Finding the biaxial strain in the (001) plane that gives CdGe2SnO7 (C2) a chosen effective hole mass

The question here is which biaxial strain in the (001) plane brings the effective hole mass of CdGe2SnO7 (C2) to 2.42 mₑ within 0.01 mₑ. It is answered with PBEsol calculations in GPAW. The choice is limited to -2.4, -1.6, -0.8 and 0 %, because runs were possible only at these settings.

At 0 %, the first calculation gives 2.45 mₑ. With the first run at the limit of the range and its value too high, only the settings on the far side were left to try. -1.6 % came next and gave 2.39 mₑ.

A linear estimate from the last two runs puts the target at about -0.80 %, so the next run is at -0.8 %, the nearest setting available. It gives 2.42 mₑ. This is within the tolerance, so the search ended after three runs.

The table below lists all runs described above, in the order in which they were made.

| strain (%) | hole mass (mₑ) |
|---|---|
| 0 | 2.45 |
| -1.6 | 2.39 |
| -0.8 | 2.42 |